# Finding the biaxial strain in the (001) plane at which Ti4NbN5 (I4/m) reaches a target density

Using UPET with PET-OMat-S, we search for the biaxial strain in the (001) plane that gives Ti4NbN5 (I4/m) a density of 6.085 g/cm³, accepting any result within 0.030 g/cm³ of this value. Only the settings -3, -1.5, 0, +1.5 and +3 % are admissible in the runs, which means that the search proceeds over these values alone.

Starting at 0 %, we obtain 5.934 g/cm³.

As the current result is too low and stretching a crystal usually lowers its density, the search continues on the side this indicates, with −1.5 %. That run gives 6.065 g/cm³. Since this falls inside the tolerance, the search ends, after two runs in total.